**A crystal with a given ionisation energy among films with (10-10) faces**

We search 13 films with (10-10) faces for an ionisation energy of 5.4 eV, allowing 0.1 eV. One candidate at a time is calculated with PBEsol in VASP 6.6.1. Before these calculations, all structures were relaxed with a different method, PBE. From earlier calculations, the candidates have the following band gaps:

| candidate | crystal structure | film | band gap (eV) |
|---|---|---|---|
| B6As2PN3(10-10) | P31m | 13.4 Å | 0.2 |
| KAlMo2O8(10-10) | P-3m1 | 9.7 Å | 0.6 |
| CdS(10-10) | wurtzite | 14.6 Å | 1.3 |
| ZnSe(10-10) | wurtzite | 3.5 Å | 2.2 |
| Sc2GaN3(10-10) | P-3m1 | 5.5 Å | 2.0 |
| Pb6SeS5(10-10) | P-3m1 | 11.1 Å | 0.8 |
| Cs2BrCl(10-10) | R-3m | 5.9 Å | 4.0 |
| LaCl3(10-10) | P6_3/m | 13.2 Å | 3.7 |
| CdSe(10-10) | wurtzite | 3.8 Å | 1.7 |
| BaLiBi(10-10) | P-62m | 7.3 Å | 0.4 |
| AlGa2In3As3P3(10-10) | P31m | 12.3 Å | 1.0 |
| InN(10-10) | wurtzite | 15.5 Å | 0.2 |
| MgS(10-10) | P6_3mc | 3.5 Å | 1.1 |

Earlier results for films with (10-10) faces show that those with a larger band gap mostly have a higher ionisation energy. This guides the choice of the next candidate. The first candidate is InN(10-10), with an ionisation energy of 5.2 eV. The value falls short of the target. A crystal with a larger band gap is next, BaLiBi(10-10) with 0.4 eV, and it gives 2.8 eV. The step to BaLiBi(10-10) went the wrong way, contrary to the rule of thumb. The band gap is only part of the picture. A larger band gap should bring the value up. So we try LaCl3(10-10), at 3.7 eV. The result is 7.7 eV. A straight line through the last two points reaches the target at a band gap near 2.2 eV. Closest among the rest is ZnSe(10-10), with 2.2 eV, giving 5.8 eV. Linear estimate for the band gap: about 1.9 eV. The nearest remaining candidate, Sc2GaN3(10-10) at 2.0 eV, gives 5.4 eV. That meets the tolerance. The search ends here after five runs.